Search for a given mean nearest-neighbour distance in crystals of two elements

One candidate at a time, AM05 runs in SIESTA 5.4.2 look for a crystal among 8 crystals of two elements with a mean nearest-neighbour distance of 2.3880 Å, within 0.0300 Å. Known mean atomic mass of the candidates:

| candidate | mean atomic mass (u) |
|---|---|
| LaS (rock salt) | 85.48 |
| SiGe (P1) | 50.36 |
| NaCd3 (Cu3Au type) | 90.06 |
| SiSn (R3m) | 73.40 |
| InCu (CsCl type) | 89.18 |
| TiC (rock salt) | 29.94 |
| KAu (CsCl type) | 118.03 |
| TiZn (CsCl type) | 56.62 |

Since a higher mean atomic mass has mostly meant a larger mean nearest-neighbour distance for crystals of two elements in earlier results, the next candidate is picked by its mean atomic mass. The search starts with LaS, which gives 2.9183 Å. This is too high. The next candidate should have a lower mean atomic mass. SiGe, at 50.36 u, gives 2.3974 Å. That matches the target of 2.3880 Å, so this is the crystal sought, found after two runs.